TiMoN2 (P-3m1): adjusting biaxial strain in the (0001) plane to reach a set mean nearest-neighbour distance

Task: find the biaxial strain in the (0001) plane at which the mean nearest-neighbour distance of TiMoN2 (P-3m1) reaches 2.1258 Å, within 0.0006 Å. Calculations with LDA in SIESTA answer this. Runs are possible only at 0, +0.5, +1 and +1.5 %.

The first run, at 0 %, gives 2.1173 Å. Current value: too low. It is known that stretching a crystal usually moves its atoms apart. Accordingly, +0.5 % comes next and gives 2.1213 Å. Drawing a straight line through the last two results puts the target at about +1.06 %. The run at +1 %, the nearest setting, gives 2.1254 Å. This lies within the tolerance. Done in three runs.